The question is at which biaxial strain in the (0001) plane the maximum zone-centre phonon frequency without LO shift of Ge (P6_3/mmc) reaches 300.6 cm⁻¹, within 0.8 cm⁻¹. I answer it with PBEsol calculations in GPAW 26.7.0. My calculations are restricted to the settings -2.4, -1.2, 0, +1.2 and +2.4 %, so I cannot evaluate any value in between.

The first run, at 0 %, gives 289.2 cm⁻¹. Too low so far. Since a single point does not tell me the direction, I run at -1.2 % as well and obtain 297.5 cm⁻¹. The last change was correct in direction but insufficient. The run at -2.4 % gives 300.7 cm⁻¹. The target of 300.6 cm⁻¹ is reached at -2.4 %, with 300.7 cm⁻¹. This concludes the search after three runs. An interpolation between the runs puts exactly 300.6 cm⁻¹ at roughly -2.36 %.